At which thickness of a film with (100) faces does the electron affinity of GeO2 (P4_2/mnm) equal 6.37 eV, within 0.02 eV? The question is answered by PBEsol calculations in Quantum ESPRESSO. The setting can take only the values 4.4, 6.6, 8.8 and 11.1 Å, and no others are available for calculation.

The first run, at 8.8 Å, gives 6.28 eV.

The result falls short of the target, but one run does not indicate the direction of change. A second run at 11.1 Å gives 6.36 eV. This satisfies the tolerance. In total the search comprised two runs.